**Tuning the band gap of SiO2 (rutile) through the biaxial strain in the (001) plane**

We vary the biaxial strain in the (001) plane for SiO2 (rutile). The goal is a band gap of 7.42 eV, within 0.02 eV. The calculations use HSE06@PBE in GPAW. Structure relaxation was done separately, with PBEsol. The runs are limited to 0, +0.75, +1.5 and +2.25 %.

The first run is at 0 %. It gives 7.53 eV. The first run was made at an extreme setting. Its result was too high. That leaves only the settings on one side. The next choice is +1.5 %, which gives 7.28 eV.

A linear estimate from the last two runs points to about +0.66 %. We take the nearest setting, +0.75 %. The result is 7.41 eV. This value is close enough to the target. No further runs are needed.